## Finding a target formation energy among crystals that contain bismuth

Which of 10 crystals that contain bismuth has a formation energy of -2.11 eV/atom, within 0.10 eV/atom? We calculate the formation energy with LAK in VASP, one candidate at a time.

The table below lists the mean atomic mass of each candidate, which is already known:

```
candidate,structure,mean atomic mass (u)
Ba2BiSbO6,C2/m,70.14
K2Ca2BiAs,P4mm,73.71
SnPbBiSbCl2O4,Cm,79.15
AlGa3Bi2P2,Amm2,89.51
Ru4BiP,P4mm,107.37
ScBiO3,R3c,60.39
AlPb2BiO6,P4/mmm,74.64
SrTiBi2O6,R32,64.94
BaSrScBiO6,R3,57.49
ScBiO3,R3m,60.39
```

Earlier results for crystals that contain bismuth guide the search. In these crystals, the formation energy is mostly higher when the mean atomic mass is higher.

1. The first candidate, K2Ca2BiAs, gives -0.82 eV/atom.
2. A lower mean atomic mass should bring the value down, so we try BaSrScBiO6 (57.49 u) and find -2.70 eV/atom.
3. This is too low, so the next candidate has a higher mean atomic mass: SrTiBi2O6, with 64.94 u. It gives -2.10 eV/atom.

That matches the target of -2.11 eV/atom, and the search stops after three runs.